On the pressure needed for a given lattice parameter c in SbAs3 (Pm)

At which pressure does the lattice parameter c of SbAs3 (Pm) reach 5.6831 Å, within 0.0030 Å? Calculations with LDA in CP2K answer this. Runs could be performed at 0, 0.5, 1 and 2 GPa and at no other settings.

The search begins at 2 GPa, which gives 5.6321 Å. The value so far was too low. Since pressure usually shortens the lattice parameters, the next run moved to 1 GPa, which gave 5.6641 Å. By a linear estimate from the last two runs, the target lies at about 0.41 GPa. At 0.5 GPa, the nearest setting available, the value is 5.6814 Å. That result is within the tolerance, and no further runs were needed.